Among crystals that contain boron: a crystal with a target net spin moment per atom

For 9 crystals that contain boron, a net spin moment per atom of 0.17 μB is sought, within 0.02 μB. One candidate at a time is calculated, using PBEsol in FLEUR MaX-R8.1. Before these calculations, the structures had been relaxed with PBE. The density of states near the Fermi level of each candidate is known from earlier calculations. The values are listed below.

```
candidate         DOS within 0.2 eV of the Fermi level (states/eV per atom)
Mn4AlGaB4 (C2/m)                                                        0.6
Zr2CrB2 (P4/mbm)                                                        0.7
CoPdB (Fmmm)                                                            0.9
Co3NiB2 (Fmm2)                                                          1.2
MnCoB8 (P2/m)                                                           0.4
CrB2 (P6/mmm)                                                           0.8
Hf4Cr2BN (P-3m1)                                                        0.9
FeB (Cmcm)                                                              0.8
Fe3CoB4 (Imm2)                                                          0.6
```

The choice is guided by earlier results for crystals that contain boron. In these, a higher density of states near the Fermi level mostly went with a larger net spin moment per atom.

A first calculation is made for Co3NiB2. It gives 0.44 μB. This is too high. So a crystal with a lower density of states near the Fermi level is taken next: CoPdB, with 0.9 states/eV per atom. It gives 0.35 μB. Too high a value is found. Next comes Zr2CrB2, whose density of states near the Fermi level is lower, at 0.7 states/eV per atom. The result is 0.17 μB. The target of 0.17 μB is met by this crystal. The search stops here.